Finding the biaxial strain in the (001) plane that gives SrLi2Ga2 (I4/mmm) a set density

Which biaxial strain in the (001) plane gives SrLi2Ga2 (I4/mmm) a density of 3.48 g/cm³, within 0.01 g/cm³? Each run is a PBE calculation in SIESTA 5.4.2. Runs are limited to 0, +1, +2 and +3 %.

Initial setting 0 % gives 3.57 g/cm³. The last result is too high, and stretching a crystal usually lowers its density. The next run therefore uses +1 % and gives 3.52 g/cm³. A straight line through the last two runs reaches the target at about +1.8 %. Nearest available setting: +2 %, giving 3.47 g/cm³. That lies close enough to the target of 3.48 g/cm³, and the search stops here after three runs.

The runs described so far, in the order they were made:

| strain (%) | density (g/cm³) |
|---|---|
| 0 | 3.57 |
| 1 | 3.52 |
| 2 | 3.47 |